## Identifying a crystal with a specified density among crystals of space group R3m that contain phosphorus

This section reports on a search among 13 crystals of space group R3m that contain phosphorus for one with a density of 3.3 g/cm³, with a tolerance of 0.1 g/cm³. Each candidate is calculated in turn with MACE-MPA-0 in MACE. The known values of mean atomic mass for the candidates are collected in the table below.

| candidate | mean atomic mass (u) |
|---|---|
| AlInSbP | 73.6 |
| Ga7As3PN3 | 56.1 |
| Ga2SbP | 73.0 |
| Al6InSb5P2 | 67.7 |
| Ga7As6P | 69.2 |
| Na4ZnAsP | 37.6 |
| Al8P7N | 27.9 |
| Al4AsP3 | 34.5 |
| In8As4P3N | 82.8 |
| Al2GaInP4 | 45.3 |
| AlIn3P4 | 61.9 |
| Ca3AsPO8 | 27.2 |
| GaB3SbP3 | 39.6 |

For crystals of space group R3m that contain phosphorus, a higher mean atomic mass has mostly been accompanied by a higher density in earlier results. This relation is used to direct the search.

1. The first candidate is Na4ZnAsP, whose density comes out as 2.4 g/cm³.
2. Since the value falls short of the target, the next candidate was chosen with a higher mean atomic mass. This is Ga7As3PN3, at 56.1 u, and the result was 5.2 g/cm³.
3. A straight line through the last two results places the target at a mean atomic mass of about 43.5 u. Of the remaining candidates, Al2GaInP4 comes nearest, at 45.3 u, and it gave 3.4 g/cm³.

This identifies the crystal sought, and no further candidates need to be examined.